Selecting one of the crystals that contain niobium by its bulk modulus

This section searches 10 crystals that contain niobium for a bulk modulus of 170.1 GPa, with a tolerance of 5.0 GPa. The bulk modulus is calculated for each candidate in turn, with PET-OMat-S in UPET 0.3.1.

The candidates and their formation energy, as found in earlier calculations, are as follows.

```
candidate           formation energy (eV/atom)
Ti3NbN4 (P4/mmm)                         −1.55
ZrHfNb2N4 (Pmm2)                         −1.41
NbMoAs4 (P2/m)                           −0.36
TaNb2AsP2 (Cm)                           −0.84
TaNbCo9W (R3m)                           −0.17
NbV2Ga (Ama2)                            −0.14
TaNb5CN2 (Cm)                            −0.76
Ta3NbSi2 (Fmm2)                          −0.57
NbVW2Si4Ge4 (Pmmm)                       −0.20
HfNb2WN4 (P2/m)                          −0.88
```

The choice is guided by a trend seen in earlier results for crystals that contain niobium: those with a higher formation energy mostly show a lower bulk modulus.

The search starts with HfNb2WN4, whose bulk modulus comes out as 288.4 GPa. To bring the value down, a crystal with a higher formation energy is chosen: NbV2Ga, at −0.14 eV/atom. It gives 152.1 GPa. A linear estimate places the target at a formation energy of about −0.24 eV/atom. The nearest candidate still available is NbVW2Si4Ge4, with −0.20 eV/atom, and its result is 169.3 GPa. With this result the target is met, and the search among the crystals is complete.